The task is to set the biaxial strain in the (001) plane so that the volume per atom of LaScIn6 (P4/mmm) is 24.444 Å³, give or take 0.050 Å³. We use PBEsol calculations in VASP 6.6.1. The runs are limited to 0, +1.2, +2.4 and +3.6 %.

We start at 0 %. The result is 24.100 Å³. The value so far is too low. We know that stretching a crystal usually gives it more volume. So the next run used +2.4 %. It gave 24.815 Å³.

A straight line through the last two runs reaches the target at about +1.2 %. The nearest setting we can use is +1.2 %. It gives 24.465 Å³. This meets the target. The setting is +1.2 %, and the value is 24.465 Å³. The search took three runs.